The question addressed is at which pressure the change in volume per atom of ZrTa3Nb4N8 (P3m1) reaches −0.855 %, within 0.100 %. This is answered by r2SCAN calculations in VASP. The choice of setting is confined to 3, 6, 9 and 12 GPa, as runs cannot be performed anywhere else.

A first run was made at 12 GPa, giving −3.311 %. The first run used an extreme setting and gave too low a value. The search can therefore proceed in one direction only, and 6 GPa is selected next. The result is −1.732 %. A linear estimate from the last two runs places the target near 2.7 GPa. The closest available setting is 3 GPa, where −0.886 % was obtained. The value is accepted, since it falls within the tolerance of the target. The search ends after three runs.